Volume per atom of GaN (wurtzite) as a function of share of Ga replaced by Al

The question is at which share of Ga replaced by Al the volume per atom of GaN (wurtzite) reaches 11.43 Å³, within 0.05 Å³. We answer it with MACE-MPA-0+D3(BJ) calculations in MACE 0.3.16. Only the settings 0, 16.7, 50, 83.3 and 100 % can be used here, so any value in between has to be judged from these runs.

We start at 83.3 %. This gives 10.60 Å³. Since the value is too low and one run says nothing about direction, we add a run at 16.7 %, which yields 11.26 Å³. The last step went the right way but not far enough. Going further, to 0 %, gives 11.41 Å³. That result is close enough to the target, and the search ends.